A search was made for the biaxial strain in the (001) plane that brought the density of states near the Fermi level of Zr2Rh (I4/mcm) to 1.18 states/eV per atom, within 0.01 states/eV per atom, using calculations with LAK in VASP 6.6.1. Structural relaxation had been carried out separately, with r2SCAN, prior to these calculations. No settings other than -2.25, -1.5, -0.75 and 0 % could be used for the runs.

The first run, at −2.25 %, gave 1.10 states/eV per atom.

Because the opening run sat at an extreme of the range and its result fell short of the target, the search continued from the one side left open. Setting −1.5 % was tried next and yielded 1.15 states/eV per atom.

Drawing a straight line through the two most recent results gave an estimate of about −1.05 %. At −0.75 %, the nearest setting available, the value was 1.20 states/eV per atom.

No available setting met the tolerance. The target, 1.18 states/eV per atom, fell between the results at −1.5 % and −0.75 %, and of these −0.75 % came nearest, giving 1.20 states/eV per atom. Linear interpolation between them suggested a setting of about −1.05 %.